Calculations with PET-OMat-S in UPET determine which biaxial strain in the (001) plane brings the volume per atom of Pd4Si3Ge (Pm) to 15.63 Å³, within 0.02 Å³. Runs are possible only at the following settings: 0, +1.2, +2.4 and +3.6 %.

The first run, at 0 %, gives 15.47 Å³. With the result too low, the search turns to the side indicated by physics: stretching a crystal usually gives it more volume. Accordingly, +2.4 % is run next and returns 15.78 Å³.

Fitting a straight line to the last two results puts the target near +1.2 %. The run is made at +1.2 %, the nearest available setting, and gives 15.62 Å³. This meets the target of 15.63 Å³ within the tolerance, and the search is complete after three runs.